### Choosing among crystals that contain niobium to match a set formation energy

Using r2SCAN in GPAW, we look through 10 crystals that contain niobium one by one for a formation energy of −0.5092 eV/atom, within 0.0500 eV/atom. The following table lists the candidates together with their mean atomic mass, known beforehand.

| candidate | structure | mean atomic mass (u) |
|---|---|---|
| TiTaNbRu3 | Amm2 | 104.2 |
| TiNb3Al2Ru6 | P-3m1 | 82.2 |
| NbMo3N4 | P4/mmm | 54.6 |
| Hf2NbVN4 | Cm | 69.6 |
| Nb8C5 | R-3m | 61.8 |
| TaNbV2O10 | Pm | 38.3 |
| TaNbWMoAs8 | Cm | 96.1 |
| NbWGe4 | C2/m | 94.5 |
| TiNbRu2 | Heusler | 85.7 |
| TaNbP2 | C2 | 84.0 |

Earlier results for crystals that contain niobium show that those with a higher mean atomic mass mostly have a higher formation energy, which guides the choice. For TaNbWMoAs8, the first candidate, the calculated formation energy is −0.3805 eV/atom. The result is too high. Choosing a lower mean atomic mass, we take NbWGe4, whose mean atomic mass is 94.5 u, and get −0.0925 eV/atom. With NbWGe4, the result moves further from the target rather than closer, so the mean atomic mass alone cannot guide the search. We keep going. Since the value is too high, a crystal with a lower mean atomic mass comes next. That is TiNb3Al2Ru6, at 82.2 u, and it yields −0.6827 eV/atom. The linear estimate from the last two results is a mean atomic mass of about 85.8 u. The closest remaining candidate is TiNbRu2, at 85.7 u, which gives −0.5341 eV/atom. That makes this the crystal we were after, and the search is complete.